Locating a chosen minimum direct gap among crystals of three elements

This section searches 9 crystals of three elements for a crystal with a minimum direct gap of 5.1 eV, to within 0.1 eV. Each candidate in turn is calculated in VASP 6.6.1 with mBJ. The crystal structures had been relaxed beforehand with PBEsol. Already available for all candidates is the mean atomic mass, listed in the following table.

```
candidate  structure  mean atomic mass (u)
Ba2HfO4       I4/mmm                  73.9
Ca4PdSe6        R-3c                  67.3
ZrHfO4        P4/mmm                  55.6
LaPO4       I4_1/amd                  39.0
Zr3SiO8         P2/m                  35.8
K3Ca2Cl7      I4/mmm                  37.1
Zn2TeSe          R3m                  84.3
OsSbSe        P2_1/c                 130.3
CdPdF6           R-3                  41.6
```

For crystals of three elements, earlier results link a higher mean atomic mass to a smaller minimum direct gap in most cases. The choice of the next candidate follows this rule.

The search starts with OsSbSe. Its minimum direct gap is 1.5 eV.

This is too low, so a crystal with a lower mean atomic mass comes next: Ba2HfO4, with 73.9 u. It gives 5.1 eV.

Since this falls within the tolerance, the search is complete and this crystal is the answer.